I search for the biaxial strain in its plane at which the film height of BiSbTeSe2 (single layer) comes to 7.13 Å, accepting a deviation of 0.01 Å. Each run is a PBEsol calculation in VASP. I can only carry out calculations at 0, +0.75, +1.5 and +2.25 % and at no other setting.

My first calculation is at 0 %, and the result is 7.18 Å. Starting from the extreme setting gave a value that is too high, so I move inward to +1.5 %. The result is 7.07 Å. The straight line through the last two runs crosses the target at about +0.68 %. I therefore calculate at +0.75 %, the nearest setting, which yields 7.13 Å. That is close enough to the target of 7.13 Å, and I stop.